The aim is to find the pressure at which HfO2 (P4_2/nmc) has an elastic constant C44 of 33 GPa to within 2 GPa. Each run is a PBEsol calculation in VASP 6.6.1. No settings other than 0, 2.5, 5 and 7.5 GPa can be run.

The first run, at 0 GPa, gives 30 GPa.

At the end of the range, the first run fell short of the target. That leaves the settings on one side only. With 2.5 GPa, the result is 39 GPa. No setting meets the target. Adjacent settings 0 GPa and 2.5 GPa give results on either side of 33 GPa, neither within the tolerance. With 30 GPa, 0 GPa is the closer of the two. A linear estimate between them places the target at about 0.8 GPa.